Candidates: 11 crystals that contain sulfur. Wanted: a minimum direct gap of 3.758 eV, allowing 0.100 eV. Each is calculated in turn with mBJ in VASP. Structures were relaxed beforehand with PBE. The table gives the mean atomic mass of every candidate, already known before the search.

```
candidate   structure  mean atomic mass (u)
CdHgSeS          Pmm2                 106.0
Mg3Zn4CdS8         Pm                  44.0
SiSnS4           Fmm2                  45.8
Na2SO            P31m                  23.5
Ca2ZrHfS6          R3                  54.2
KYS2             R-3m                  48.0
Sr2ScS3F         I4mm                  47.9
ZrSO            P2_13                  46.4
Mg2Hg3SeS4        R3m                  85.8
MgCdS2            R3m                  50.2
SnSO            P2_13                  55.6
```

For crystals that contain sulfur, a higher mean atomic mass has mostly gone with a smaller minimum direct gap in earlier results. This guides the choice here.

The first crystal calculated is Ca2ZrHfS6, giving 2.318 eV.

Since the last result is too low, tried Na2SO (a lower mean atomic mass, 23.5 u) and got 3.908 eV.

The value is too high, so the next pick has a higher mean atomic mass. Mg3Zn4CdS8, with 44.0 u, gives 3.728 eV.

This crystal meets the target of 3.758 eV. Search ended after three runs.